## Tuning the strain normal to the plane of MgS (P6_3mc) by biaxial strain in the (0001) plane

At which biaxial strain in the (0001) plane does MgS (P6_3mc) reach a strain normal to the plane of 2.384 %, within 0.200 %? We determine this by PET-OMAD-S+D3(BJ) calculations with UPET. The runs can only be carried out at the following settings: -2.4, -1.2, +1.2 and +2.4 %.

We begin with +1.2 %, which yields −1.346 %. Known from physics: a crystal that is stretched in a plane usually gets thinner across it. With the current value too low, the search moves to −2.4 % and obtains 2.292 %. With this, the target of 2.384 % is met within the tolerance, and the search stops.